Searching crystals that contain selenium for a chosen maximum zone-centre phonon frequency without LO shift

Candidates are calculated one after another until one has a maximum zone-centre phonon frequency without LO shift of 144.7 cm⁻¹, within 8.0 cm⁻¹. The pool holds 15 crystals that contain selenium. The method is PET-OMAD-S in UPET. For each candidate, the mean atomic mass is known in advance:

| candidate | structure | mean atomic mass (u) |
|---|---|---|
| Cd5Se4S | R3m | 91 |
| SnSeO4 | Cmmm | 44 |
| SnPb3Se2S2 | Pmmm | 120 |
| Mg3ZnHg2Se6 | P3m1 | 84 |
| Zn2CdSe2S | I-4m2 | 72 |
| MgPb4TeSe4 | R3m | 130 |
| CsLaSe2 | R-3m | 107 |
| CaMgW2Se8 | I-4 | 89 |
| Zn3HgSeS3 | P3m1 | 71 |
| BiSb3Te5Se | Imm2 | 129 |
| GaAgTeSe | P3m1 | 96 |
| SrWSe4 | I4_1/a | 98 |
| Li2NbSbSe6 | R-3 | 70 |
| GaGe2Sb3Te4Se4 | Cm | 100 |
| Sn3Te2Se | P-3m1 | 115 |

Earlier results for crystals that contain selenium show a trend. Those with a higher mean atomic mass mostly have a lower maximum zone-centre phonon frequency without LO shift. This guides the choice of candidate.

First, SnPb3Se2S2 is calculated. It gives 188.1 cm⁻¹. The value is too high. The search moves to a higher mean atomic mass. For BiSb3Te5Se, with 129 u, the result is 146.7 cm⁻¹. With this result the search is complete after two runs. This crystal is the answer.